## The biaxial strain in the (0001) plane at which B2PN (R3m) reaches the maximum zone-centre phonon frequency without LO shift I was after

For B2PN (R3m), I searched for the biaxial strain in the (0001) plane that sets its maximum zone-centre phonon frequency without LO shift to 1008.2 cm⁻¹, within 0.5 cm⁻¹, using PET-MAD-S 1.6 in UPET 0.3.1. I could only run the calculations at -2, -1, 0, +1 and +2 %, so the answer has to come from those settings.

At 0 %, the result is 1009.9 cm⁻¹. The result is too high, and I do not yet know which way to turn. At −1 %, I get 1012.3 cm⁻¹.

A straight line through the last two runs reaches the target at about +0.7 %. The nearest setting available is +1 %, and it gives 1008.1 cm⁻¹. That result lies within the tolerance, so three runs were all it took.